I wanted to know at which pressure the lattice parameter a of ZnCdTe2 (P3m1) reaches 4.41 Å, within 0.01 Å. I answered this with calculations using PBEsol in GPAW. I can only run the calculation at the following settings: 0, 1.5, 3 and 6 GPa.

I started at 3 GPa, which gives 4.32 Å. So far the value is too low. Since pressure usually shortens the lattice parameters, I moved to 0 GPa, which gives 4.41 Å. The result meets the target of 4.41 Å within the tolerance, so the search ends after two runs.